# ZnCdSeS (P3m1): biaxial strain in the (0001) plane required for a target maximum zone-centre phonon frequency without LO shift

Calculations with SevenNet-0 in SevenNet 0.13.0 serve to find the biaxial strain in the (0001) plane at which the maximum zone-centre phonon frequency without LO shift of ZnCdSeS (P3m1) equals 259.71 cm⁻¹ within 0.80 cm⁻¹. No settings other than -2.4, -1.2, 0, +1.2 and +2.4 % were accessible to the calculations.

The initial run at +2.4 % yields 254.86 cm⁻¹.

The value from the first run, made at an extreme setting, lies below the target. With the search thus confined to one side, 0 % follows and gives 261.24 cm⁻¹.

Since the target falls between the results at 0 % and +2.4 %, the next run is at +1.2 %, which gives 257.40 cm⁻¹.

Neither 0 % nor +1.2 %, adjacent among the available settings, gives a result within the tolerance, although the target of 259.71 cm⁻¹ lies between them. The better of the two is 0 %, with 261.24 cm⁻¹. A straight line through both results meets the target at roughly +0.5 %.